Finding the biaxial strain in the (0001) plane that gives Mo2SeS3 (P-3m1) a target mean nearest-neighbour distance

For Mo2SeS3 (P-3m1), we search for the biaxial strain in the (0001) plane that gives a mean nearest-neighbour distance of 2.449 Å within 0.001 Å, using MACE-MPA-0+D3(BJ) in MACE 0.3.16. For this question, the data set offers runs at 0, +1, +2 and +3 % and nowhere else.

A first run at +1 % returns 2.436 Å.
The value so far is too low. Since stretching a crystal usually moves its atoms apart, the search moves to +3 %, which gives 2.449 Å.
This value falls within the tolerance of the target, so the search ends here after two runs.